Screening crystals that contain gallium for a specified band gap

Out of 11 crystals that contain gallium, I looked for one with a band gap of 1.000 eV, within 0.060 eV. Each candidate was calculated in turn using PBE+D3 in GPAW. All structures had first been relaxed with r2SCAN, and these relaxed structures were then used for the calculations.

For each candidate, the known mean atomic mass is shown in the table below.

\begin{tabular}{lr}
\hline
candidate & mean atomic mass (u) \\
\hline
AlGaS3 (C2/m) & 38.6 \\
GaCu6Bi (Pmm2) & 82.5 \\
AgGaS2 (I-42d) & 60.4 \\
GaAlSb2 (Pmc2\_1) & 85.1 \\
Al5Ga3As8 (Cm) & 59.0 \\
GaBSb2 (R3m) & 81.0 \\
Ga4In4As3P5 (Amm2) & 69.9 \\
Al5Ga3Sb7As (P1) & 79.5 \\
Ga3SbAs2 (P3m1) & 80.1 \\
GaPO4 (I-4) & 27.4 \\
GaInSb2 (P-4m2) & 107.0 \\
\hline
\end{tabular}

The choice of candidates was guided by earlier results for crystals that contain gallium, in which a higher mean atomic mass is mostly accompanied by a smaller band gap.

For the first candidate, GaInSb2, the band gap is 0.000 eV. As this is too low, a crystal with a lower mean atomic mass was needed, and GaAlSb2, at 85.1 u, gives 0.524 eV. Based on a straight line through the last two results, the mean atomic mass needed is about 65.2 u. The closest remaining candidate is Ga4In4As3P5 (69.9 u), giving 0.571 eV. Since the result is too low, I moved to AgGaS2, whose mean atomic mass is lower at 60.4 u, and this gives 1.081 eV. The closest result obtained was 1.081 eV, for AgGaS2. According to the trend in the results and the guiding rule, a mean atomic mass between 60.4 u and 69.9 u would be needed, but no candidate left to try had a value in that range, and so the search was brought to an end at this point.